# Setting the in-plane stress of BaTi2PbO6 (Pmm2) by varying the biaxial strain in the (001) plane

To find out at which biaxial strain in the (001) plane the in-plane stress of BaTi2PbO6 (Pmm2) equals 4.05 GPa to within 0.60 GPa, a series of PBEsol calculations was run in VASP. Only the settings -3, -1.5, +1.5 and +3 % were available for the runs.

The search begins at +3 %, where the result is 7.34 GPa. Physics gives a clear hint here: more stretching needs more tensile stress. With the value too high, the next setting to try was -1.5 %, and it produced -3.14 GPa.

From a linear estimate based on the last two runs, the target should be reached at about +1.6 %. Running at the nearest available setting, +1.5 %, gives 3.72 GPa. With 3.72 GPa at +1.5 %, the target of 4.05 GPa is met, and the search was completed in three runs.